To find which of 11 crystals that contain tin has a minimum direct gap of 0.38 eV within 0.08 eV, we run PBEsol calculations in the unnamed code, one candidate at a time.

For reference, the following table lists the formation energy of each candidate, taken from earlier calculations.

\begin{tabular}{lr}
\hline
candidate & formation energy (eV/atom) \\
\hline
BeSnP2 (I-42d) & -0.235 \\
Si2GeSnO8 (Pm) & -2.164 \\
Sr2ZrSnO6 (Fm-3m) & -2.827 \\
Ba3Ti2SnO9 (Cmmm) & -2.915 \\
BaCaSn2O6 (Amm2) & -2.240 \\
Ti2GeSnO8 (Pmmm) & -2.391 \\
Zr3SnO8 (Immm) & -3.001 \\
ZnSnAsP (Cc) & -0.168 \\
BaSnS3 (P6\_3/mmc) & -1.097 \\
KScSn2O6 (P4/mmm) & -1.903 \\
GeSnO4 (P-6m2) & -1.368 \\
\hline
\end{tabular}

The choice is guided by earlier results for crystals that contain tin: those whose formation energy is higher mostly have a minimum direct gap that is smaller.

The first candidate is KScSn2O6, with a minimum direct gap of 2.30 eV. Too high, so a higher formation energy is called for. The next choice is ZnSnAsP, at -0.168 eV/atom, and it yields 0.33 eV. That makes it the crystal the search was after, and it ends after two runs.